The aim was to find which of 8 crystals that contain germanium had an elastic constant C44 of 103 GPa, within 3 GPa. The elastic constant C44 was calculated for one candidate at a time with MACE-MPA-0 in MACE.

Earlier calculations had already given the formation energy of every candidate. These values are listed below.

| candidate | formation energy (eV/atom) |
|---|---|
| MnGe3TeSe3 (P4/mmm) | -0.2022 |
| Sr2HfGeO6 (Fm-3m) | -2.9872 |
| Ca2SiGeO6 (Fm-3m) | -2.6328 |
| BeGeAsP (R3m) | -0.1388 |
| Fe3Co6Si2Ge (P-3m1) | -0.2865 |
| VIrRuGe (P4mm) | -0.2622 |
| HfNbGe2O8 (P422) | -2.4532 |
| HfGeO4 (P-42_1m) | -2.6740 |

The candidates were ordered using earlier results for crystals that contain germanium: in those, a higher formation energy mostly meant a lower elastic constant C44.

First, HfNbGe2O8 was calculated: 60 GPa. This was too low, so a crystal with a lower formation energy came next: Sr2HfGeO6, whose formation energy was -2.9872 eV/atom. It gave 100 GPa. That result was within the tolerance, and the search among the crystals ended with this one.